Among 11 crystals that contain lead, one with a minimum direct gap of 1.798 eV, within 0.060 eV, was to be found. Candidates were calculated one at a time with HSE06@PBE in GPAW 26.7.0. Structural relaxation had been carried out beforehand with PBE. The following table lists the mean atomic mass of each candidate, as already known:

| candidate | structure | mean atomic mass (u) |
|---|---|---|
| Cd3Pb2TeSe4 | Cm | 119.51 |
| ZrPbTe3 | P4mm | 136.24 |
| Pb2TeS | R-3m | 143.51 |
| Pb8Te3Se3S2 | Pmm2 | 146.34 |
| Zn3Pb5SeS7 | P3m1 | 95.97 |
| Si2PbN4 | Cc | 45.63 |
| NbPb2SbO6 | Amm2 | 72.51 |
| SiGe2PbS5 | Cm | 60.09 |
| CdPbTeS | R3m | 119.82 |
| Sr2HfPbO6 | P4/m | 65.69 |
| Hg3PbTe2Se2 | Pm | 152.76 |

The candidates were chosen with the help of earlier results for crystals that contain lead, in which a higher mean atomic mass mostly goes together with a smaller minimum direct gap. First, CdPbTeS was calculated, with a result of 1.336 eV. To bring the result up, Zn3Pb5SeS7 was taken next, as its mean atomic mass of 95.97 u is lower. It gave 1.827 eV. This agrees with the target of 1.798 eV within the tolerance, and the search was concluded with this crystal. In total, two runs were made.